Searching crystals of space group P2_1 that contain oxygen for a wanted minimum direct gap

To find a minimum direct gap of 4.65 eV within 0.10 eV among 8 crystals of space group P2_1 that contain oxygen, we calculated the candidates one at a time with PBEsol in GPAW 26.7.0. The crystal structures were relaxed with r2SCAN before these calculations.

For each candidate, the mean atomic mass is already available:

```
candidate,mean atomic mass (u)
ZrHfO4,56
ZrGeO4,38
SiGeP2O,36
WMoO6,47
ZrTiO4,34
SiGeN2O,29
SiGeAs2O,53
SiGeO4,27
```

For crystals of space group P2_1 that contain oxygen, earlier results point to a rule: a higher mean atomic mass usually means a smaller minimum direct gap. That guides the choice of candidates.

The first candidate is ZrTiO4, with a minimum direct gap of 2.61 eV. That is too low, so next comes a crystal with a lower mean atomic mass: SiGeO4, at 27 u. It gives 4.67 eV. This is the crystal the search was after, found after two runs.